# Biaxial strain in the (0001) plane required for a given strain normal to the plane in CsLi3S2 (P-3m1)

Task: find the biaxial strain in the (0001) plane at which CsLi3S2 (P-3m1) has a strain normal to the plane of 1.09 % (tolerance 0.20 %). Calculations are run with PBE in Quantum ESPRESSO. Runs are possible only at the following settings: -2, -1, +1 and +2 %.

At +1 %, -1.21 % is obtained. The value so far is too low. Since a crystal that is stretched in a plane usually gets thinner across it, the next setting was taken on the side this indicates: -1 %, which gave 1.00 %. The result lies within the tolerance of the target, so the search was ended after two runs.